In-plane stress of Na2TaNbO6 (R3) as a function of biaxial strain in the (0001) plane

The aim is to find the biaxial strain in the (0001) plane at which the in-plane stress of Na2TaNbO6 (R3) equals 5.4 GPa to within 0.6 GPa. Calculations were performed with PBE in Quantum ESPRESSO. The computed settings are restricted to -2, -1, +1 and +2 %.

At -2 %, the first calculation yields -5.9 GPa. The value obtained so far is too low, and more stretching needs more tensile stress. The search therefore moved to -1 %, where the result is -2.9 GPa. Drawing a straight line through the last two points places the target at about +1.8 %. The run at +2 %, the nearest available setting, gives 5.4 GPa. With this result inside the tolerance, the search is complete. It required three runs.